This search uses PET-MAD-S 1.6 in UPET 0.3.1 to calculate the lattice parameter a of 11 crystals of space group Pmmm that contain tungsten, one at a time, until one comes to 3.40 Å within 0.02 Å. Each candidate's mean atomic mass is already available. Here they are.

```
candidate  mean atomic mass (u)
Ta3AgPtW3                174.66
WMo                      139.90
HfTiW2O8                  60.17
Ru3WO8                    51.25
Ta3WO8                    71.22
Nb3AgPtW3                141.65
AgPtW3Mo3                142.79
Ti2NbRu4W                 97.09
WMoB8                     36.63
VWSi2                     72.74
W2SiGeO8                  49.70
```

Previous results for crystals of space group Pmmm that contain tungsten point to a simple pattern. Where the mean atomic mass is higher, the lattice parameter a is mostly larger as well, and the search follows that.

First up is VWSi2, which gives 3.19 Å. Too low, so the next pick has a higher mean atomic mass. That is Ti2NbRu4W, at 97.09 u, and it comes out at 3.02 Å. The result for Ti2NbRu4W moved away from the target, against the rule of thumb, so mean atomic mass is not all that counts. The search goes on. Since the value falls short, we turn to AgPtW3Mo3, with a higher mean atomic mass of 142.79 u. The result is 4.01 Å. That is too high, so a crystal with a lower mean atomic mass is next: WMo, whose mean atomic mass is 139.90 u. It gives 3.16 Å. The result is below the target. Moving to a higher mean atomic mass, we try Nb3AgPtW3 (141.65 u), which gives 3.39 Å. This crystal meets the target, so the search is done.